The search looks among 9 crystals of space group P3m1 for one with a band gap of 1.30 eV, within 0.09 eV. Each candidate is calculated in turn with revPBE in ABINIT 10.8.3. All structures were first relaxed with PBE. The values were then calculated on these structures. The table below gives the known mean atomic mass of every candidate.

```
candidate  mean atomic mass (u)
Al2GaAsN2                  37.8
MgZnO2                     30.4
AlGa2As3                   65.2
InAlN2                     42.5
AlGa2P3                    43.2
AlGa5As5P                  65.1
GaInSbAs                   95.3
ScAlN2                     25.0
AlGa2N3                    34.7
```

Earlier results for crystals of space group P3m1 suggest a rule. A higher mean atomic mass mostly comes with a smaller band gap. Candidates were chosen with this in mind.

The first calculation, for ScAlN2, gives 3.15 eV.

This exceeds the target. AlGa5As5P is chosen next, since its mean atomic mass of 65.1 u is higher. The result is 0.56 eV.

The result is too low. The next crystal, AlGa2P3, has a lower mean atomic mass of 43.2 u. It yields 1.71 eV.

Of the values computed in three runs, the one for AlGa2P3 (1.71 eV) came closest. By those results and the search rule, the wanted crystal should have a mean atomic mass between 43.2 u and 65.1 u. No untried candidate falls there, so the search ends without a result.